Sought among 9 films that contain scandium: a maximum atomic spin moment of 0.77 μB, within 0.10 μB. Candidates are calculated one at a time with PBE in VASP. Known densities of states near the Fermi level of the candidates, taken from earlier calculations, are listed below.

```
candidate	crystal structure	film	DOS within 0.2 eV of the Fermi level (states/eV per atom)
Sc4V3In2N9(10-10)	–	8 Å, In at the surface	0.3
La2ScFeO6(11-20)	P-6m2	5.7 Å	0.2
ScHfCo2(110)	Heusler	8.9 Å	0.7
GdScSb2(001)	–	12 Å, Gd at the surface	0.2
ScMnAu4(010)	C2/m	7.2 Å	0.6
Lu2Sc4V3N9(10-10)	–	8 Å, Lu at the surface	0.4
ScTaFeCo(110)	P4mm	4.3 Å	1.1
Sc2Mn3Pt5Sb5(110)	–	11 Å, Sc at the surface	0.3
ScTaCo2(110)	P4/mmm	10.9 Å	0.8
```

Previous results for films that contain scandium mostly pair a higher density of states near the Fermi level with a smaller maximum atomic spin moment, and candidates are chosen accordingly. First candidate: ScMnAu4(010), 4.08 μB. The value is above the target, so the next candidate has a higher density of states near the Fermi level. This is ScTaCo2(110) (0.8 states/eV per atom), which gives 0.80 μB. This crystal is the one looked for, and the search ends here.